Tuning the strain normal to the plane of Li2PdH4 (I4/mmm) by biaxial strain in the (001) plane

Target: a strain normal to the plane of 1.050 % for Li2PdH4 (I4/mmm), within 0.100 %. Parameter: biaxial strain in the (001) plane. Method: MACE-MPA-0 in MACE 0.3.16. Calculations are available only at the following settings: -3, -1.5, +1.5 and +3 %.

The first run, at +3 %, gives -0.903 %.

So far the value is too low. It is known that a crystal that is stretched in a plane usually gets thinner across it. The next setting is therefore +1.5 %, which gives -0.488 %.

A straight line through the last two points meets the target at about -4.1 %, so the next run is at -3 %, the nearest available setting. It gives 1.047 %.

This meets the target of 1.050 % within the tolerance, and the search stops here.

The runs described above are listed below in the order in which they were performed.

```
strain (%)	normal strain (%)
3	-0.903
1.5	-0.488
-3	1.047
```